# Target minimum direct gap for Sn3N4 (Fd-3m): search over pressure

For Sn3N4 (Fd-3m), the pressure is varied until the minimum direct gap comes to 1.50 eV within 0.03 eV. Runs use GPAW with r2SCAN. The available settings are 0, 3, 6, 9 and 12 GPa. Runs at other settings are not possible.

Starting at 0 GPa, the result is 0.94 eV. The first run used an end of the available range and gave a value below the target. Only settings on one side remain, so 6 GPa is run next. It gives 1.24 eV.

Drawing a straight line through the last two runs puts the target at about 11.2 GPa. The run at 12 GPa, nearest to it, gives 1.51 eV. This meets the target 1.50 eV within the tolerance. The search ends here, after three runs.

Each run from this workflow appears below, in the sequence in which it was made.

```
pressure (GPa),minimum direct gap (eV)
0,0.94
6,1.24
12,1.51
```